# Screening point defects in crystals that contain magnesium for a target substitution energy

The question is which of 9 point defects in crystals that contain magnesium reaches a substitution energy of 3.924 eV within 0.200 eV. Calculations with HSE06 in the unnamed plane-wave code address one candidate at a time. Previously calculated distances to the site's neighbours of the candidates are as follows.

| candidate | crystal structure | defect | mean distance to neighbours (Å) |
|---|---|---|---|
| MgSiN2 | Pna2_1 | F-doped, cell of 32 atoms | 1.874 |
| MgHgS2 | Cm | Ag-doped, cell of 32 atoms | 2.518 |
| MgTe | wurtzite | Mo-doped, cell of 48 atoms | 2.812 |
| La2MgHfO6 | P2_1/c | N-doped, cell of 40 atoms | 2.151 |
| Mg3Pb4Se4S3 | R3m | Cl-doped, cell of 42 atoms | 3.013 |
| MgGa2SiN4 | I-42m | Ge-doped, cell of 40 atoms | 1.893 |
| BaMgAgGe2 | I-4m2 | In-doped, cell of 45 atoms | 2.840 |
| Mg3Sc2Ru | P4/mmm | Li-doped, cell of 54 atoms | 3.149 |
| MgCd2Hg2Te5 | I-4m2 | Bi-doped, cell of 30 atoms | 2.834 |

Guide for the choice: in earlier results on point defects in crystals that contain magnesium, those with a larger distance to the site's neighbours mostly had a lower substitution energy.

Bi-doped MgCd2Hg2Te5 is calculated first: 1.678 eV. Below target. N-doped La2MgHfO6, whose distance to the site's neighbours is smaller at 2.151 Å, gives 5.621 eV. The last two results, joined by a straight line, place the target near a distance to the site's neighbours of 2.445 Å. Ag-doped MgHgS2, with 2.518 Å, is closest of those left. Result: 4.195 eV. Too high. Next is Mo-doped MgTe, with the larger distance to the site's neighbours of 2.812 Å, giving 3.945 eV. This crystal matches the target of 3.924 eV. The search ends after four runs.